## Setting the biaxial strain in the (0001) plane to hit a target minimum direct gap for MgZnO2 (R-3m)

The question was which biaxial strain in the (0001) plane brings the minimum direct gap of MgZnO2 (R-3m) to 2.84 eV, give or take 0.03 eV. I answered it with PBEsol runs in Quantum ESPRESSO. The calculations can only be done at 0, +1.5, +3 and +4.5 %, so those are the values to pick from.

I started at 0 %. That gave 2.93 eV. The value from the first run was too high, and that run already used an extreme setting. So the search can only go one way. +1.5 % comes next and gives 2.82 eV.

This lies within the tolerance of the target. The search took two runs. Interpolating between runs, exactly 2.84 eV would be reached at about +1.23 %.